For SnO2 (rutile), the biaxial strain in the (110) plane is sought at which the mean nearest-neighbour distance comes to 2.052 Å, with a tolerance of 0.001 Å. The runs are rigid-ion Morse calculations performed in LAMMPS. The available runs are restricted to -0.75, 0, +0.75 and +1.5 %, and no intermediate settings can be computed.

The initial run is made at +0.75 % and yields 2.046 Å.

The current value is too low. It is known that stretching a crystal usually moves its atoms apart. The search therefore moves to +1.5 %, which yields 2.052 Å. Since this is within the tolerance, the search terminates here, having required two runs.